The task is to find, among 10 crystals of space group Pmm2, a crystal whose maximum zone-centre phonon frequency without LO shift is 811.2 cm⁻¹, allowing a deviation of 10.0 cm⁻¹. We calculate the candidates one after another with GFN1-xTB in tblite. Before we begin, it is helpful to see the mean nearest-neighbour distance of each candidate. The values in the table come from earlier calculations.

```
candidate   mean nearest-neighbour distance (Å)
Al3Ga3AsP5                               2.4053
Si2GeSn                                  2.4641
Al8BiAs7                                 2.4607
Al3BAsP3                                 2.2849
AlGa3SbP3                                2.4414
Si3PbC4                                  1.9513
TiMo3Se8                                 2.5670
In3BAs2P2                                2.3117
Al7GaAs4P4                               2.3937
Ge7Pb                                    2.5266
```

Earlier results for crystals of space group Pmm2 show that those with a larger mean nearest-neighbour distance mostly have a lower maximum zone-centre phonon frequency without LO shift. We use this trend to guide our choice.

For the first run we choose Al3Ga3AsP5, and obtain 401.1 cm⁻¹. We are below the target, so we look for a smaller mean nearest-neighbour distance. The choice falls on Al3BAsP3, with 2.2849 Å, which gives 581.3 cm⁻¹. Because this is too low, the next run is for Si3PbC4, a crystal with a smaller mean nearest-neighbour distance (1.9513 Å). It yields 808.4 cm⁻¹. This crystal therefore meets the target of 811.2 cm⁻¹, and the search is complete. It took three runs.